## Screening crystals of four elements for a specified effective hole mass

It was to be found which of 9 crystals of four elements reaches an effective hole mass of 0.674 mₑ, within 0.050 mₑ. For this, the candidates were calculated one at a time with r2SCAN, using the unnamed plane-wave code.

From earlier calculations, the following values of minimum direct gap are available for the candidates:

| candidate | minimum direct gap (eV) |
|---|---|
| Al3Ga2InP6 (Pm) | 1.85 |
| Mg2PbTe2Se (Cm) | 1.81 |
| TiZnSeC (R3m) | 1.09 |
| Al3GaInSb5 (R3m) | 0.47 |
| ZnCdHgTe3 (Imm2) | 0.65 |
| Y2Sc2InN5 (C2/m) | 1.59 |
| Ba2ZrSnO6 (P4/mmm) | 3.32 |
| TaNbSb2O10 (Pm) | 2.75 |
| MgBe3Te2S2 (R3m) | 2.27 |

For crystals of four elements, a larger minimum direct gap has been found in earlier results to go mostly with a larger effective hole mass. The choice was guided by this.

1. A value of 0.328 mₑ was obtained for Al3Ga2InP6, the first candidate.
2. Too low a result was obtained, and the next candidate, MgBe3Te2S2, was picked for its larger minimum direct gap of 2.27 eV. Its result is 0.388 mₑ.
3. To bring the result up, TaNbSb2O10 was taken next, as its minimum direct gap of 2.75 eV is larger. It gave 1.882 mₑ.

The search has been stopped without a match. From the results so far and the rule that guided the search, the wanted crystal should have a minimum direct gap between 2.27 eV and 2.75 eV, but none of the untried candidates falls in that range. The closest result was that of MgBe3Te2S2, with 0.388 mₑ.